Finding the biaxial strain in the (0001) plane that gives Zn3TlAs2P (P-6m2) a target density of states near the Fermi level

At which biaxial strain in the (0001) plane does the density of states near the Fermi level of Zn3TlAs2P (P-6m2) come to 0.371 states/eV per atom, within 0.007 states/eV per atom? Calculations with r2SCAN in GPAW answer the question. Runs exist only at the following settings: -1, -0.5, 0, +0.5 and +1 %.

A first run at 0 % returns 0.432 states/eV per atom. That is too high, and one run does not show which way to go, so a second run follows at -0.5 %. It gives 0.397 states/eV per atom. A straight line through the two latest runs hits the target at roughly -0.87 %. At -1 %, the nearest available setting, the result is 0.371 states/eV per atom. The target, 0.371 states/eV per atom, is reached within the tolerance, and the search stops.